The question is which thickness of a film with (10-10) faces brings the mean nearest-neighbour distance of Ni2Ge (P6_3/mmc) to 2.3749 Å, within 0.0010 Å. Calculations with PBE in VASP 6.6.1 answer it. The available settings are 3.5, 7, 10.5 and 14 Å. No others can be run.

Starting at 14 Å yields 2.3836 Å. The first setting lay at the edge of the range. The resulting value was too high. The search could only continue in one direction. It continued with 10.5 Å. The value there is 2.3816 Å. The last step went the right way, but not far enough. The next run goes further, to 7 Å. It gives 2.3747 Å. This matches the target within the tolerance. The search ends here.